At which share of Ga replaced by Al does the mean nearest-neighbour distance of Ga2O3 (C2/m) reach 1.884 Å, within 0.005 Å? We answer this with PBE calculations in CP2K. We can only run the calculation at 0, 25, 50, 75 and 100 %. No other settings are available.

We start at 75 %. The result is 1.813 Å. This is too low. One run does not show which way to go, so we try 100 %. It gives 1.803 Å.

This moved away from the target. The next run is at 50 %, on the other side. The result is 1.822 Å. We moved the right way but not far enough. At 25 % we get 1.885 Å. This meets the target. The search is over after four runs.